Screening crystals that contain rubidium for a chosen band gap

In this section I try to find which of 12 crystals that contain rubidium has a band gap of 1.9 eV to within 0.2 eV, calculating the band gap of one candidate after another with PBE in FLEUR. The geometries were not relaxed as part of these calculations, but had been relaxed beforehand with PBEsol.

The following table gives the mean atomic mass of each candidate, which was known before the search.

| candidate | structure | mean atomic mass (u) |
|---|---|---|
| Rb2TlSbCl6 | Fm-3m | 70.98 |
| RbTlO2 | R-3m | 80.46 |
| Rb2PdI6 | Fm-3m | 115.42 |
| RbNdTe2 | R-3m | 121.23 |
| RbLiBrCl | R3m | 51.94 |
| Rb2PbCl6 | Fm-3m | 65.65 |
| Rb2NbCl6 | Fm-3m | 52.95 |
| Rb4HCl3 | P4/mmm | 56.15 |
| RbBiTe2 | P6_3/mmc | 137.41 |
| RbPb2AsBr2 | P-6m2 | 122.43 |
| Rb2ClF | P4/mmm | 56.35 |
| Rb2S | P6_3/mmc | 67.67 |

Earlier results for crystals that contain rubidium show that those with a higher mean atomic mass mostly have a smaller band gap, and this trend was used to guide the choice of candidates.

I started with Rb2ClF, and its band gap comes out as 4.9 eV. The result is too high, which points to a higher mean atomic mass. The next candidate is therefore Rb2PdI6, with a mean atomic mass of 115.42 u, and it gives 0.0 eV. The value is below the target, so the search moves to a candidate with a lower mean atomic mass. This is RbTlO2, whose mean atomic mass is 80.46 u, and it gives 1.0 eV. Because the last result is too low, Rb2PbCl6 was taken next, as its mean atomic mass of 65.65 u is lower, and the calculation gives 1.2 eV. After four runs, the search ends without a match. Judging from the results so far and the rule that guided the search, the crystal we are looking for should have a mean atomic mass between 56.35 u and 65.65 u, yet none of the candidates still untried falls in that range. The closest result came from Rb2PbCl6, with 1.2 eV.